Among 12 crystals of the Cu3Au type, one with a maximum zone-centre phonon frequency without LO shift of 125.6 cm⁻¹ is sought, within 8.0 cm⁻¹. The candidates are calculated one by one with LDA in VASP 6.6.1.

The mean atomic masses of all candidates are known in advance. They are shown below.

| candidate | mean atomic mass (u) |
|---|---|
| NbRh3 | 100.41 |
| MgIn3 | 92.19 |
| Ce3Ga | 122.52 |
| Ru3Ge | 93.96 |
| Ag3Bi | 133.15 |
| Ti3Hg | 86.05 |
| InAg3 | 109.61 |
| FeNi3 | 57.98 |
| Al3Rh | 45.96 |
| YPb3 | 177.63 |
| CoNi3 | 58.75 |
| Al3Cu | 36.12 |

Candidates are chosen with one trend in mind. In earlier results for crystals of the Cu3Au type, those with a higher mean atomic mass mostly show a lower maximum zone-centre phonon frequency without LO shift.

The first candidate is MgIn3. Its maximum zone-centre phonon frequency without LO shift comes out as 167.9 cm⁻¹. The value is too high. The next crystal, InAg3, has a higher mean atomic mass of 109.61 u. The result is 166.3 cm⁻¹. The value exceeds the target. The search moves to a higher mean atomic mass. Ag3Bi has 133.15 u and gives 133.4 cm⁻¹. This crystal meets the target. No further candidates were checked.